**Looking through crystals with the zinc-blende structure for a given bulk modulus**

We look for a bulk modulus of 212.2 GPa, to within 7.0 GPa, among 12 crystals with the zinc-blende structure, calculating the candidates one by one with r2SCAN in the unnamed code.

Earlier calculations provide the mean nearest-neighbour distance of every candidate. We collect them in the following table.

\begin{tabular}{lr}
\hline
candidate & mean nearest-neighbour distance (Å) \\
\hline
SnC & 2.19 \\
GaAs & 2.45 \\
InBi & 2.93 \\
NbC & 2.09 \\
ZnTe & 2.65 \\
MgO & 1.98 \\
HgTe & 2.85 \\
InN & 2.16 \\
AlP & 2.37 \\
SiGe & 2.40 \\
CuTe & 2.53 \\
NbN & 2.06 \\
\hline
\end{tabular}

To choose the next candidate, we rely on a trend seen in earlier results for crystals with the zinc-blende structure: a larger mean nearest-neighbour distance mostly comes with a lower bulk modulus.

InBi goes first, with a bulk modulus of 36.0 GPa. The value is too low. NbC has a smaller mean nearest-neighbour distance, namely 2.09 Å, so it comes next, giving 215.8 GPa. So this is the crystal in question, and no further candidates need to be checked.